The task is to find which of 9 crystals of four elements has a mean nearest-neighbour distance of 2.15 Å, within 0.02 Å. The mean nearest-neighbour distance is calculated for one candidate at a time with SevenNet-0 in SevenNet.

For all candidates, the mean atomic mass is known beforehand:

\begin{tabular}{lrr}
\hline
candidate & structure & mean atomic mass (u) \\
\hline
BaLaCo2O6 & P4/mmm & 49.01 \\
MnCo3Ni2Pt2 & C2/m & 92.41 \\
Ca2LuTaO6 & P4/mmm & 53.21 \\
Hf3SnPb2O9 & P-3m1 & 80.84 \\
ScMn2AlAs & I4mm & 51.35 \\
Ga5InSb3As3 & Cm & 87.79 \\
TaSi2Ge2C & P3m1 & 65.73 \\
Hf2NbGeO8 & C2/m & 54.21 \\
Cd2SiGeAs4 & I-4 & 78.15 \\
\hline
\end{tabular}

Among crystals of four elements, a higher mean atomic mass mostly goes with a larger mean nearest-neighbour distance, according to earlier results. This guides the choice of candidates.

The first run, for MnCo3Ni2Pt2, yields a mean nearest-neighbour distance of 2.58 Å.

With the value too high, Hf2NbGeO8 follows, with a lower mean atomic mass of 54.21 u. It yields 2.16 Å.

That is within the tolerance, which ends the search with this crystal.